Calculations with HSE06 in VASP are used to find the pressure at which HgSe (rock salt) has a Fermi velocity of 6.98 ×10⁵ m/s, within 0.03 ×10⁵ m/s. These calculations start from structures relaxed with another method, r2SCAN. Calculations can be performed at 0, 1.5, 3, 4.5 and 6 GPa only.

The search starts at 0 GPa, where the result is 6.63 ×10⁵ m/s.
Only settings on one side of the first run remain, since that run sat at the end of the range and fell below the target. Running 3 GPa gives 6.93 ×10⁵ m/s.
The direction was right, the step too small. Continuing to 6 GPa gives 7.21 ×10⁵ m/s.
The target lies between the results at 3 GPa and 6 GPa, so the next run is at 4.5 GPa, between them. It gives 7.07 ×10⁵ m/s.
Between 3 GPa and 4.5 GPa the result passes the target of 6.98 ×10⁵ m/s, but both values stay outside the tolerance and no further setting is available. The best result is 6.93 ×10⁵ m/s, at 3 GPa. A straight line through the two results reaches the target at about 3.5 GPa.